The objective was an effective hole mass of 0.7 mₑ (tolerance 0.1 mₑ) for MgGeO2 (P4mm), adjusted through the pressure. Runs were done in Quantum ESPRESSO with LDA. The structures were not relaxed in these runs. They had been relaxed earlier with rev-vdW-DF2. No runs could be made outside the settings 0, 1.5, 3 and 6 GPa.

The first run, at 0 GPa, gave 1.6 mₑ. The search started from an end setting, where the value was found to be too high. This left settings on one side only. 3 GPa followed and yielded 1.0 mₑ. The step had not gone far enough. Going on to 6 GPa gave 0.7 mₑ. The result met the target of 0.7 mₑ within the tolerance, so no further runs were made.